The question is which of 10 crystals that contain antimony has a maximum atomic spin moment of 3.8 μB, within 0.1 μB. The maximum atomic spin moment is calculated with PBEsol in GPAW 26.7.0, one candidate at a time. All calculations start from structures already relaxed with PBE. For each candidate, the density of states near the Fermi level is available from earlier calculations:

```
candidate      structure  DOS within 0.2 eV of the Fermi level (states/eV per atom)
NbMnSb2            P-3m1                                                       0.65
MnNiSb      half-Heusler                                                       0.25
MnSb           NiAs type                                                       0.62
FeRuSb2O6           C2/m                                                       0.70
MnPdSb      half-Heusler                                                       0.31
CrSb           NiAs type                                                       0.57
MnPtSb      half-Heusler                                                       0.31
FePtSb             P-62m                                                       1.26
MnCoSb      half-Heusler                                                       0.58
CeTi2Ga2Sb          P4mm                                                       1.66
```

Earlier results for crystals that contain antimony show that those with a higher density of states near the Fermi level mostly have a smaller maximum atomic spin moment, which helps guide the choice.

I began with MnSb and got a maximum atomic spin moment of 3.1 μB.

Too low. Moving to a lower density of states near the Fermi level, the next candidate is MnPtSb at 0.31 states/eV per atom, giving 3.8 μB.

This crystal matches 3.8 μB within tolerance, which ends the search.